## Tuning the mean nearest-neighbour distance of NaLiCrO4 (Cmcm) by shear strain between [001] and [100]

For NaLiCrO4 (Cmcm), the mean nearest-neighbour distance should reach 1.7838 Å, give or take 0.0006 Å. The setting varied is the shear strain between [001] and [100], and each run uses PBEsol in VASP. Runs are available only at the following settings: 0, +2.25, +4.5 and +6.75 %.

The search starts at +4.5 %, which gives 1.7876 Å. Too high so far. To find out which way to move, a second run is done at +2.25 %, with a result of 1.7914 Å.

From a straight line through the two latest results, the target should be reached at roughly +6.8 %. At +6.75 %, the nearest setting available, the result is 1.7839 Å. That falls within the tolerance, which completes the search in three runs.